Selection of a crystal by static permittivity from crystals that contain silicon

Which of 15 crystals that contain silicon has a static permittivity of 19.0, within 1.0? The static permittivity is calculated with LDA in VASP 6.6.1, one candidate at a time.

Known values of the band gap, from previous calculations, for all candidates:

| candidate | band gap (eV) |
|---|---|
| SiS2 (I-42d) | 2.632 |
| Hf2SiSnO8 (I-4m2) | 3.577 |
| SiO2 (P3_121) | 5.764 |
| TiPtSi (half-Heusler) | 0.881 |
| SiO2 (P4_12_12) | 5.505 |
| YTaSi2O8 (I-4m2) | 3.492 |
| ScInSi2O7 (C2) | 3.693 |
| MgZnSi2O6 (R3) | 4.837 |
| HfSi4GeN8 (R3m) | 1.457 |
| HfPtSi (half-Heusler) | 1.377 |
| Si3SnC4 (P-43m) | 1.735 |
| Sc2Si2O7 (C2/m) | 4.413 |
| SnSiO4 (I-4m2) | 2.125 |
| TaAlSi2O8 (I-4m2) | 3.886 |
| SiO2 (P3_221) | 5.764 |

Previous results on crystals that contain silicon indicate that the static permittivity is mostly lower when the band gap is larger. This trend directs the search.

First, YTaSi2O8 is calculated. Result: 11.9. Since the value is below the target, the search moves to a smaller band gap. SnSiO4, at 2.125 eV, yields 16.5. The last two results define a straight line that reaches the target at a band gap of about 1.382 eV. The next candidate, HfPtSi (1.377 eV), gives 19.0. The search ends with this crystal.